Finding the biaxial strain in its plane that gives Mo2SeS3 (single layer) the wanted band gap

We look for the biaxial strain in its plane that gives Mo2SeS3 (single layer) a band gap of 1.52 eV, within 0.02 eV. Each run is a PBE calculation in Quantum ESPRESSO. You can run the calculation at 0, +0.5, +1 and +2 %, but at no other setting.

Run 1 is at 0 %. We get 1.61 eV.

The result of the first run, at an end setting, is too high. This leaves settings on one side only. So +1 % is the next choice. It gives 1.40 eV.

A straight line through the last two runs reaches the target at about +0.43 %. The nearest available setting is +0.5 %. It gives 1.51 eV.

This lies within the tolerance. The search took three runs.